Target: an ionisation energy of 4.87 eV, within 0.04 eV. Candidates: 10 films that contain antimony. Each is calculated in turn with PBEsol in Quantum ESPRESSO 7.5. Known values of the band gap from earlier calculations are listed for all candidates.

```
candidate           crystal structure                     film  band gap (eV)
Al2Ga2InSb5(11-20)                R3m                    4.4 Å            1.2
AlGa2Sb2P(11-20)                 P3m1                    8.4 Å            0.7
AlGaSbP(11-20)                   P3m1                   12.3 Å            0.7
Al2B2SbAs3(010)                    Cm                    7.4 Å            0.4
ScPdSb(110)              half-Heusler                    4.4 Å            0.5
Al2Ga3Sb5(11-20)                  R3m                    4.3 Å            1.1
SrCuSb(11-20)                P6_3/mmc                    6.7 Å            0.3
In2SbAs(110)                        –   9 Å, As at the surface            0.6
Si2Ge2SbN3O2(100)                   –  10 Å, Sb at the surface            1.1
Sb2Te2Se(010)                    C2/m                    8.4 Å            0.4
```

Earlier results cover films that contain antimony. Within this group, the ionisation energy is mostly higher when the band gap is larger. This trend guides the next choice. The search starts with In2SbAs(110). The calculated ionisation energy is 4.73 eV. Too low. The next pick is AlGa2Sb2P(11-20), whose band gap is larger, at 0.7 eV. It gives 4.88 eV. This crystal matches the target of 4.87 eV. The search is complete after two runs.